At which pressure does the heat capacity at 300 K of MgSiO3 (R-3) come to 16.21 J/(K·mol of atoms), within 0.04 J/(K·mol of atoms)? We settle this by calculations with PET-OMAD-S in UPET 0.3.1. Calculations are available only at the following settings: 0, 3, 6, 9 and 12 GPa.

The first run, at 6 GPa, gives 15.74 J/(K·mol of atoms). This is too low, and from one run alone we cannot tell which way to go. A second run at 3 GPa gives 15.96 J/(K·mol of atoms). A linear estimate from the last two points puts the target near −0.4 GPa, so we run at 0 GPa, the closest setting, and obtain 16.20 J/(K·mol of atoms). This is within the tolerance, so the search ends here after three runs.